## ZnHgS2 (P3m1): setting the mean nearest-neighbour distance by biaxial strain in the (0001) plane

Calculations with PET-OMat-S+D3(BJ), run in UPET, are used to find the biaxial strain in the (0001) plane at which ZnHgS2 (P3m1) has a mean nearest-neighbour distance of 2.3594 Å to within 0.0020 Å. The choice of setting is confined to -3.6, -2.4, -1.2 and 0 %.

The first run, at -3.6 %, gives 2.3528 Å. Current value: too low. As stretching a crystal usually moves its atoms apart, the search turns to -1.2 %, which returns 2.3742 Å. A straight line through the last two runs reaches the target at about -2.9 %. The nearest available setting is -2.4 %, which gives 2.3635 Å. Between -3.6 % and -2.4 % the result crosses 2.3594 Å, but no available setting gets close enough. The nearer of the two is -2.4 % (2.3635 Å). A straight-line estimate places the target at about -2.9 %.